We look for the biaxial strain in the (0001) plane at which SiC (wurtzite) has a mean nearest-neighbour distance of 1.9124 Å, within 0.0006 Å, using PBE in Quantum ESPRESSO. Keep in mind that runs can be done only at 0, +1, +2 and +3 %.

Our first run is at 0 %. It yields 1.8923 Å. Because stretching a crystal usually moves its atoms apart, a value that is too low calls for +2 % next. This run gives 1.9108 Å. We are closer, but not there yet. Going further, to +3 %, gives 1.9123 Å. This is within the tolerance, so the search ends here.